Using VASP 6.6.1 with TPSS, candidates among 14 crystals that contain copper are calculated one by one until one has a mean nearest-neighbour distance of 2.34 Å, within 0.04 Å.

Known mean atomic masses of the candidates:

| candidate | structure | mean atomic mass (u) |
|---|---|---|
| Cu2O3 | Pn-3m | 35.0 |
| MnAlCu2 | Heusler | 52.3 |
| Cu2AgAu3Sn2 | Pm | 132.9 |
| CuIr | Cmmm | 127.9 |
| CuHg | CsCl type | 132.1 |
| CuScO2 | R-3m | 35.1 |
| CuSn2 | I4/mmm | 100.3 |
| NbCu3S4 | P-43m | 51.5 |
| AlCo2CuO4 | C2/m | 34.0 |
| Al4CuPt3 | R3 | 94.6 |
| CoCu2SnTe4 | C2 | 101.9 |
| NiCu2Sn | Heusler | 76.1 |
| AlGaCu2O4 | P-3m1 | 36.0 |
| VGaCu4Se8 | C2 | 71.9 |

Guide for the choice: in earlier results for crystals that contain copper, mean atomic mass and mean nearest-neighbour distance mostly rise together.

Run 1 is CuIr. Result: 2.58 Å. Since the value is too high, a crystal with a lower mean atomic mass is chosen next. This is CoCu2SnTe4, with 101.9 u, and it gives 2.60 Å. The result for CoCu2SnTe4 moved away from the target, against the rule of thumb. So the mean atomic mass is not all that counts. To bring the value down, NiCu2Sn is chosen (mean atomic mass 76.1 u, lower). Result: 2.60 Å. The result is above target. Next comes NbCu3S4, whose mean atomic mass is lower at 51.5 u, and it gives 2.35 Å. This is the crystal that was looked for, so the search stops here.